### Target ionisation energy across films that contain gallium

One at a time, 9 films that contain gallium are calculated with PBE in Quantum ESPRESSO until one reaches an ionisation energy of 4.969 eV, within 0.030 eV. The table lists the band gap for each candidate, taken from earlier calculations.

| candidate | crystal structure | film | band gap (eV) |
|---|---|---|---|
| AlGa2N3(010) | Imm2 | 9.5 Å | 1.970 |
| GaIn2As2P(100) | I-4m2 | 8.4 Å | 0.904 |
| GaIn2As3(11-20) | P3m1 | 8.6 Å | 0.861 |
| GaInSbP(11-20) | R3m | 8.6 Å | 0.853 |
| Al2Ga3As4P(11-20) | R3m | 8.1 Å | 1.152 |
| Al3Ga2Sb5(11-20) | R3m | 8.8 Å | 0.741 |
| AlGa2SbAs2(11-20) | P3m1 | 8.4 Å | 0.952 |
| Al2Ga3InN6(100) | – | 10 Å, In at the surface | 1.468 |
| Sc5GaN6(100) | C2/m | 6.8 Å | 0.669 |

Among films that contain gallium, earlier results link a larger band gap to a higher ionisation energy in most cases. The search uses this. Candidate one is AlGa2N3(010), at 5.849 eV. The value exceeds the target, which points to a smaller band gap. Al2Ga3As4P(11-20), with 1.152 eV, gives 5.194 eV. The last two results, joined by a straight line, place the target at a band gap of about 0.871 eV. GaIn2As3(11-20), at 0.861 eV, is nearest and gives 4.926 eV. Linear estimate: a band gap of about 0.908 eV. Nearest remaining candidate: GaIn2As2P(100), at 0.904 eV, giving 4.961 eV. This crystal is the one sought, and the search ends.